### A target maximum zone-centre phonon frequency without LO shift among crystals that contain nickel

Problem: which of 10 crystals that contain nickel has a maximum zone-centre phonon frequency without LO shift of 227.85 cm⁻¹, within 20.00 cm⁻¹? The maximum zone-centre phonon frequency without LO shift is calculated with MACE-MPA-0 in MACE, one candidate at a time.

The mean atomic mass is already known for each candidate and is listed below.

```
candidate            mean atomic mass (u)
Ti2CoNiSi2 (Pmn2_1)                  44.9
Mn2FeNi12Pt (Pmmm)                   66.6
NiCu2Pt (F-43m)                      95.2
Ni5PtSi4Ge2 (Pm)                     62.2
Co2NiSn2S2 (C2/m)                    68.3
Ni3SO6 (R3)                          30.4
Zn3Ni10Si3 (Amm2)                    54.2
Ga2NiAg (Amm2)                       76.5
FeNi2AsO6 (R3)                       34.4
BaGaNi2Si (I4mm)                     70.5
```

Within crystals that contain nickel, earlier results show that candidates with a higher mean atomic mass mostly have a lower maximum zone-centre phonon frequency without LO shift. The next candidate is chosen accordingly.

For Ni3SO6, the first candidate, the calculated maximum zone-centre phonon frequency without LO shift is 716.73 cm⁻¹. Too high. Next is a crystal with a higher mean atomic mass, namely NiCu2Pt (95.2 u), which gives 201.42 cm⁻¹. The value is below the target. The next candidate, Ga2NiAg, has a lower mean atomic mass of 76.5 u and yields 268.66 cm⁻¹. The search ends without a match. From the results so far and the rule that guided the search, the wanted crystal should have a mean atomic mass between 76.5 u and 95.2 u, but none of the untried candidates falls in that interval. The closest result was that of NiCu2Pt, at 201.42 cm⁻¹.